At what pressure does FeNi (CsCl type) reach a maximum atomic spin moment of 2.71 μB, to within 0.01 μB? To find out, we run PBE calculations in VASP at several settings. Only the following settings are available for runs: 0, 2.5, 5 and 7.5 GPa.

Running at 5 GPa first, we obtain 2.74 μB.

This is too high. To find out which way the value moves, we make a second run at 2.5 GPa and get 2.77 μB.

A straight line through the last two runs reaches the target at about 7.5 GPa. The nearest available setting is 7.5 GPa, which gives 2.71 μB.

That meets the target: at 7.5 GPa, the value is 2.71 μB. The search took three runs.